**Choice of biaxial strain in the (110) plane for a target density of ZnGeP2 (I-42d)**

The aim is to find the biaxial strain in the (110) plane at which the density of ZnGeP2 (I-42d) reaches 4.01 g/cm³, within 0.01 g/cm³. Calculations with SevenNet-0 in SevenNet 0.13.0 are used. Results can be obtained for -1, -0.5, 0, +0.5 and +1 %, but not for intermediate or other settings.

The run at +0.5 % comes first and gives 4.03 g/cm³. Because stretching a crystal usually lowers its density, a value that is too high points to the next setting, +1 %. It gives 4.01 g/cm³. The result is within tolerance, which ends the search after two runs.